At which strain along [0001] under uniaxial stress does the minimum direct gap of Sc2AlBiO6 (R3) reach 2.563 eV, within 0.010 eV? We answer this with PBEsol calculations in GPAW. In this exercise, calculations are limited to -2, -1, 0, +1 and +2 %.

At 0 %, the first calculation gives 2.516 eV. That is too low. One run does not show which way to go, so the second run is at +2 %. It gives 2.616 eV. Fitting a straight line through the last two runs gives about +0.9 % for the target. The next run is therefore at +1 %, the nearest available setting, and gives 2.565 eV. That is close enough to the target of 2.563 eV, and we stop after three runs.

For reference, the following table collects every run from this section in the order they were done.

| strain (%) | minimum direct gap (eV) |
|---|---|
| 0 | 2.516 |
| 2 | 2.616 |
| 1 | 2.565 |